On the share of Se replaced by Te required for a prescribed mean nearest-neighbour distance of TiMoSe4 (single layer)

At which share of Se replaced by Te does the mean nearest-neighbour distance of TiMoSe4 (single layer) attain 2.604 Å, within a tolerance of 0.010 Å? This question is addressed by PBE calculations in Quantum ESPRESSO 7.5. The set of settings at which runs were possible comprises 0, 12.5, 50, 75 and 100 % and no others.

The search starts at 100 % and returns 2.760 Å.

A result that is too high at the outermost setting leaves only one direction open. The subsequent run therefore used 50 %, for which the value was 2.599 Å.

The result agrees with the target of 2.604 Å within the tolerance, which concludes the search.

The interpolated setting for exactly 2.604 Å is approximately 51.6 %.